We have 8 single layers and want the one whose electron affinity is 0.8 eV, give or take 0.1 eV. Each candidate is calculated separately with SCAN in GPAW. Before these calculations, the structures had been relaxed with a different method, rev-vdW-DF2.

Earlier calculations give the following band gaps for the candidates:

| candidate | band gap (eV) |
|---|---|
| BSb | 0.5 |
| MoTe2 | 1.2 |
| Ge2SeS | 1.5 |
| InBr | 2.9 |
| GeSe | 1.2 |
| WTe2 | 1.2 |
| BN | 5.2 |
| PtSnSe4 | 1.1 |

For single layers, previous results suggest that the band gap and the electron affinity tend to move in opposite directions. So a candidate with a larger band gap is likely to have a smaller electron affinity.

I started with PtSnSe4, which gives 4.7 eV. Too high. A larger band gap should help, so BN is next, with a band gap of 5.2 eV, and it gives 0.8 eV. So this crystal is the one, found after two runs.